Using HSE06@PBE in GPAW 26.7.0, candidates from 10 sheets that contain zirconium are calculated in turn to find an ionisation energy of 6.96 eV, within 0.04 eV. Before these runs, all structures were relaxed using PBE. The candidates, with band gap as known from earlier calculations:

```
candidate       band gap (eV)
ZrHf2S6                 2.242
Zr2SeS3                 1.774
Zr2Se3S                 1.450
Zr2Hf2Te3Se3S2          0.622
ZrBrN                   3.094
Zr2SnS6                 1.625
ZrSnF6                  6.484
ZrHf3S8                 2.193
ZrHfSnS6                1.641
Zr2Hf2Se3S5             1.691
```

In sheets that contain zirconium, band gap is a useful guide, since earlier results mostly pair a larger band gap with a higher ionisation energy.

Zr2SeS3 is calculated first and gives 6.68 eV. That is below the target, so the next candidate should have a larger band gap: ZrHf2S6, whose band gap is 2.242 eV. It gives 6.98 eV. That meets the target of 6.96 eV: ZrHf2S6 gives 6.98 eV.